### Screening crystals that contain titanium for a target density of states near the Fermi level

Sought is the one among 14 crystals that contain titanium whose density of states near the Fermi level equals 0.412 states/eV per atom within 0.030 states/eV per atom. Each candidate is calculated in turn with PBE using VASP. The table below lists the volume per atom of each candidate, taken from earlier calculations.

| candidate | volume per atom (Å³) |
|---|---|
| TiSi (rock salt) | 16.50 |
| TiVMn (Imma) | 13.72 |
| TiVMnCo (P4mm) | 12.52 |
| LuTiSeO6 (P312) | 11.89 |
| TiSnN2 (R-3m) | 12.51 |
| TiAgRu2 (Heusler) | 15.14 |
| Ti2V2WC5 (R3m) | 9.76 |
| Ca2TiRuO6 (I4/m) | 11.59 |
| TiAg3 (Cu3Au type) | 18.05 |
| ZrTiW2Si4 (Pm) | 15.22 |
| Ti4AsC (I-4m2) | 16.78 |
| Ti4MoCN4 (R3m) | 9.79 |
| TiNiRuW (P4mm) | 14.33 |
| Ti2MoN3 (Immm) | 9.77 |

Earlier results for crystals that contain titanium show that those with a larger volume per atom mostly also have a higher density of states near the Fermi level. This guides the choice of candidates. The search begins with Ti2V2WC5, which gives 0.342 states/eV per atom. Too low. Moving to a larger volume per atom, the next choice is Ti4MoCN4 (9.79 Å³), which yields 0.431 states/eV per atom. Since the result falls within the tolerance of the target, this crystal is the answer and the search ends.